Among 17 crystals of three elements, one with a Debye temperature of 444.6 K, within 20.0 K, is sought. Candidates are calculated one at a time with PBEsol in the unnamed code.

Known values of volume per atom from earlier calculations:

```
candidate,volume per atom (Å³)
H4NF (P6_3mc),9.979
Zn3SeS2 (Imm2),20.208
ZrHf2N (Cmmm),17.191
NbPtRu2 (P4/mmm),14.528
HfNbN (P4/nmm),13.790
B6PN5 (Cm),6.768
CdGeAs2 (I-42d),24.966
LiTiO2 (R-3m),8.839
BaCuGe3 (Fmm2),20.483
NbIr2Mo5 (P-4m2),15.326
LaZrN2 (R-3m),14.235
TaAl6W (Cmmm),15.211
HfNbSi (Ima2),16.979
Mo2SiC (Pmm2),12.613
IrWGe2 (Heusler),14.447
HfNbN2 (P6_3/mmc),10.921
Hf3TiN4 (Cmmm),10.944
```

Among crystals of three elements, a larger volume per atom mostly goes with lower values of Debye temperature, according to earlier results. The search uses this.

The search starts with Zn3SeS2: 323.9 K. The value is too low, so ZrHf2N is tried next for its smaller volume per atom of 17.191 Å³. It gives 327.5 K. That is too low, so a crystal with a smaller volume per atom comes next: NbIr2Mo5, with 15.326 Å³. It gives 404.6 K. By a straight line through the last two points, the target lies at a volume per atom near 14.358 Å³. The closest candidate left, IrWGe2 at 14.447 Å³, yields 295.5 K. Against the rule of thumb, IrWGe2 moved the result away from the target. The volume per atom alone does not decide, and the search continues. Since the value is too low, we move to a crystal with a smaller volume per atom, namely Mo2SiC at 12.613 Å³. Its result is 507.4 K. A linear estimate from the last two results points to a volume per atom of about 13.157 Å³. The nearest remaining candidate is HfNbN, at 13.790 Å³, which gives 433.5 K. The search therefore ends here with the crystal sought.